Finding the pressure that sets the Drude plasma energy of Cr (bcc)

This search looks for the pressure at which the Drude plasma energy of Cr (bcc) comes to 7.79 eV, within 0.01 eV. Each run uses LDA in Quantum ESPRESSO 7.5. Only the values 0, 3, 6 and 9 GPa can be sampled in the calculations.

The search begins at 0 GPa, which gives 7.70 eV. Run one used the outermost setting, and the value came out too low. The remaining settings are all on one side. The search moved to 3 GPa. This run gave 7.79 eV. The value is within the tolerance. No further runs are needed. The search took two runs.